## Screening crystals that contain barium for a target elastic constant C33

The search covers 12 crystals that contain barium for an elastic constant C33 of 298.5 GPa, within 10.0 GPa. Each candidate is run separately with PBEsol in the unnamed code.

The table lists the formation energy of each candidate, as known from earlier calculations.

| candidate | structure | formation energy (eV/atom) |
|---|---|---|
| Ba5Br8Cl2 | P4/n | -2.454 |
| BaCuTe2 | P4/nmm | -0.924 |
| BaNaTi2O6 | P4/mmm | -2.749 |
| BaGa2 | P4/nmm | -0.490 |
| Ba3TiSn2O9 | P-3m1 | -2.616 |
| Ba3Ta2O8 | R-3m | -3.018 |
| BaCaHf2O6 | P4/mmm | -3.335 |
| BaMo3Te3 | P6_3/m | -0.619 |
| Ba2MgS3 | P-3m1 | -1.831 |
| Ba2CaTi3O9 | P-3m1 | -3.200 |
| Ba2NbFeO6 | P4/mmm | -2.594 |
| Ba2TiRuO6 | P4/mmm | -2.558 |

Among crystals that contain barium, those whose formation energy is higher have mostly shown a lower elastic constant C33 in earlier results. The search uses this as a guide.

Starting with BaCaHf2O6, the calculated elastic constant C33 is 357.3 GPa. To come down, the next choice is BaNaTi2O6, whose formation energy of -2.749 eV/atom is higher. It gives 320.5 GPa. A straight line through the two latest results reaches the target at a formation energy of about -2.399 eV/atom. Next is Ba5Br8Cl2, the closest left at -2.454 eV/atom, giving 23.4 GPa. From the last two results, a straight line points to a formation energy near -2.727 eV/atom. Ba3TiSn2O9 is nearest among those left, with -2.616 eV/atom, and gives 297.8 GPa. With 297.8 GPa, Ba3TiSn2O9 meets the target of 298.5 GPa after four runs.